Finding the biaxial strain in the (0001) plane at which ScAuO2 (P6_3/mmc) reaches a chosen lattice thermal conductivity at 300 K

Using UPET with PET-OMat-S, several runs were made to find the biaxial strain in the (0001) plane at which ScAuO2 (P6_3/mmc) has a lattice thermal conductivity at 300 K of 14.0 W/(m K), allowing a difference of 0.1 W/(m K). No settings other than -1, -0.5, 0, +0.5 and +1 % can be used in the calculations.

At 0 %, the first calculation gives 14.6 W/(m K).

Because the result is too high and the direction is not yet known, a second run is made at +1 %. This gives 14.0 W/(m K).

This is within the tolerance of the target, so the search ends here.